Locating, among crystals of two elements, a crystal of given effective hole mass

The question here is which of 9 crystals of two elements has an effective hole mass of 0.670 mₑ, to within 0.040 mₑ. I calculated the effective hole mass of the candidates one after another with PBEsol, using SIESTA 5.4.2.

Table 1 lists the minimum direct gap of each candidate, taken from earlier calculations.

| candidate | structure | minimum direct gap (eV) |
|---|---|---|
| NaI | rock salt | 3.8 |
| KBr | CsCl type | 4.3 |
| Li3P | P6_3/mmc | 2.1 |
| LiCl | rock salt | 6.5 |
| SnC | P3m1 | 1.1 |
| Si4Ge | R3m | 1.2 |
| ZrO2 | Pca2_1 | 3.9 |
| Li3Bi | Fm-3m | 1.0 |
| CdS | zinc blende | 1.2 |

The choice of candidates was guided by earlier results for crystals of two elements, in which a larger minimum direct gap was mostly accompanied by a larger effective hole mass.

1. I began with KBr and found an effective hole mass of 1.024 mₑ.
2. This is too high, so I turned to a crystal with a smaller minimum direct gap: NaI, whose minimum direct gap is 3.8 eV. It gave 0.740 mₑ.
3. The result lies above the target, which calls for a smaller minimum direct gap. I took Li3P, at 2.1 eV, and its calculation gave 0.656 mₑ.

This agrees with 0.670 mₑ within the tolerance, so no further candidates needed to be examined.